We seek the biaxial strain in the (001) plane that brings the in-plane stress of Si2Ge3Sn (I-4m2) to 1.340 GPa. The tolerance is 0.100 GPa. Calculations use GFN1-xTB in tblite 0.8.0. Calculations are available only at -1.5, -0.75, +0.75 and +1.5 %.

A first run at -1.5 % yields -1.541 GPa. The value so far is too low. Since more stretching needs more tensile stress, the next run uses +0.75 %. It gives 0.713 GPa. Drawing a straight line through the last two results points to about +1.38 %. At the nearest setting, +1.5 %, the result is 1.395 GPa. The target is reached within the tolerance. In total, three runs were made.